# Finding the biaxial strain in the (0001) plane that gives InN (wurtzite) a target mean nearest-neighbour distance

Find the biaxial strain in the (0001) plane for which the mean nearest-neighbour distance of InN (wurtzite) is 2.161 Å, to within 0.001 Å. The mean nearest-neighbour distance comes from PET-OMat-S+D3(BJ) calculations in UPET 0.3.1. The available settings are -2.25, -1.5, -0.75 and 0 %. There are no runs at any other setting.

The first run is at 0 % and gives 2.169 Å. Current value: too high. The physics says that stretching a crystal usually moves its atoms apart, so the next setting is −1.5 %, and it yields 2.154 Å.

A linear estimate from the last two runs gives about −0.80 %. The closest available setting is −0.75 %, and it gives 2.162 Å. Inside the tolerance. The search finishes after three runs.